**Searching among crystals of three elements for a crystal with a given maximum zone-centre phonon frequency without LO shift**

I want to find, among 9 crystals of three elements, one with a maximum zone-centre phonon frequency without LO shift of 219.0 cm⁻¹ within 20.0 cm⁻¹. Each candidate is calculated separately with PBEsol in VASP 6.6.1.

From earlier calculations, the candidates have the following mean nearest-neighbour distances.

```
candidate          mean nearest-neighbour distance (Å)
CsNaH2 (R-3m)                                    2.684
InAg2Ge (Heusler)                                2.909
Na2LiPb (F-43m)                                  3.184
ScAl5N6 (P3m1)                                   1.908
BaBe2Sb2 (I4/mmm)                                2.726
Cs2SeBr6 (Fm-3m)                                 2.844
Ti2CO (R-3m)                                     2.111
LaScO3 (R-3c)                                    2.134
HfMoC2 (P4/mmm)                                  2.218
```

Among crystals of three elements, a larger mean nearest-neighbour distance has mostly gone with a lower maximum zone-centre phonon frequency without LO shift in earlier results, and this guides my choice. I begin with ScAl5N6 and get a maximum zone-centre phonon frequency without LO shift of 829.1 cm⁻¹. To bring the value down I need a larger mean nearest-neighbour distance, so I calculate InAg2Ge (2.909 Å) and find 115.5 cm⁻¹. The straight line through the last two results crosses the target at a mean nearest-neighbour distance of about 2.764 Å. I therefore calculate BaBe2Sb2 (2.726 Å), which gives 449.9 cm⁻¹. A straight line through the last two results puts the target at a mean nearest-neighbour distance of about 2.852 Å. Of the crystals left, Cs2SeBr6 comes nearest (2.844 Å), and it gives 218.3 cm⁻¹. With this I have found the crystal for the target of 219.0 cm⁻¹ after four runs.